Which biaxial strain in the (0001) plane brings the volume per atom of Ge3N4 (P31c) to 12.09 Å³, within 0.01 Å³, was established by successive LDA calculations with the unnamed code. Calculations are available only at -0.5, 0, +0.5 and +1 %, so the search is confined to these settings.

At 0 %, the initial run yields 12.17 Å³.

It is known that stretching a crystal usually gives it more volume. As the result so far was too high, the search continued with −0.5 %, yielding 12.09 Å³.

This lies within the tolerance, and the search ended there.